Here we look for a crystal among 9 crystals that contain silicon with a density of 7.597 g/cm³, within 0.200 g/cm³, calculating the density with MACE-MPA-0 in MACE candidate by candidate. Each candidate's mean atomic mass is already available, as listed here.

| candidate | mean atomic mass (u) |
|---|---|
| Co3WSi3Ge (R3) | 64.69 |
| ZrSiO4 (P6_3mc) | 30.55 |
| SiGe7 (P-4m2) | 67.06 |
| Hf2SiSnO8 (Cmmm) | 52.65 |
| PdIrSi2 (P2_1/m) | 88.70 |
| HfTaSiGe (Pm) | 115.04 |
| Ti8Si5Ge3 (Pm) | 46.33 |
| Mo3Si (Pm-3n) | 78.98 |
| MnNi2Si (Heusler) | 50.10 |

Earlier results for crystals that contain silicon show that those with a higher mean atomic mass mostly have a higher density, which helps guide the choice.

Starting with Co3WSi3Ge, the calculation gives 8.800 g/cm³.

That is too high, so the next candidate has a lower mean atomic mass: Hf2SiSnO8, with 52.65 u. It gives 7.680 g/cm³.

The result falls within the tolerance, so this crystal is the answer and no more candidates need checking.